### Progress report: pressure and the density of Si3Ge7 (R3m)

The aim of this search is the pressure that brings the density of Si3Ge7 (R3m) to 4.62 g/cm³ within 0.01 g/cm³. All runs use Tersoff in LAMMPS. For this question I am limited to the settings 0, 0.5, 1 and 2 GPa, and I cannot place runs between them.

My first calculation was at 0 GPa. The result is 4.51 g/cm³.
The value so far was too low. Since pressure raises the density, I moved to 1 GPa, on the side this points to, and obtained 4.57 g/cm³.
From a straight line through the two most recent points, the target should be near 1.83 GPa. Running at 2 GPa, the closest available setting, gives 4.62 g/cm³.
That is close enough to the target of 4.62 g/cm³, and the search ends here.

The runs described in this report are summarised below in the order they were made.

<table>
<tr><th>pressure (GPa)</th><th>density (g/cm³)</th></tr>
<tr><td>0</td><td>4.51</td></tr>
<tr><td>1</td><td>4.57</td></tr>
<tr><td>2</td><td>4.62</td></tr>
</table>